A target mean nearest-neighbour distance of 2.0612 Å, with a tolerance of 0.0010 Å, is set for Si5Ge4C3 (P3m1). The required pressure is located by calculations with r2SCAN+D3(BJ) in VASP. Only the settings 0, 2, 4 and 6 GPa are available for runs.

The search is started at 0 GPa, where 2.0896 Å is obtained. Because pressure usually brings the atoms closer together, and the value so far is too high, the search was moved to 2 GPa. A value of 2.0791 Å was found. By linear estimate, the target should be reached at about 5.4 GPa. The next run is therefore made at 6 GPa, which gives 2.0606 Å. This is within the tolerance, and the search ends after three runs.